Among 9 films with (110) faces, one is sought whose ionisation energy lies within 0.09 eV of 4.71 eV. Candidates are calculated one after the other, using r2SCAN in VASP 6.6.1. Structures were relaxed beforehand with PBE. The band gaps of the candidates come from earlier calculations. They are as follows.

| candidate | crystal structure | film | band gap (eV) |
|---|---|---|---|
| KBH4(110) | F-43m | 4.7 Å | 6.26 |
| Si7Te2S12(110) | – | 14 Å, Te at the surface | 1.90 |
| SiC(110) | zinc blende | 15.5 Å, H-capped | 2.06 |
| ScN(110) | rock salt | 6.4 Å | 1.33 |
| In2SbP(110) | – | 9 Å, P at the surface | 0.66 |
| SnC(110) | zinc blende | 9.0 Å, H-capped | 1.95 |
| BN(110) | zinc blende | 12.8 Å | 3.10 |
| CdSe(110) | zinc blende | 13.1 Å | 1.52 |
| MgZnO2(110) | P4/mmm | 8.6 Å | 1.75 |

Among films with (110) faces, those with a larger band gap mostly have a higher ionisation energy. The search uses this as a guide.

Starting with SiC(110) gives 5.25 eV.

Too high. ScN(110) is chosen next for its smaller band gap of 1.33 eV. The result is 3.63 eV.

A linear estimate from the last two results gives a band gap of about 1.82 eV. The closest remaining candidate is MgZnO2(110), at 1.75 eV. The result is 4.77 eV.

The search ends with this crystal, after three runs. Its result is within the tolerance.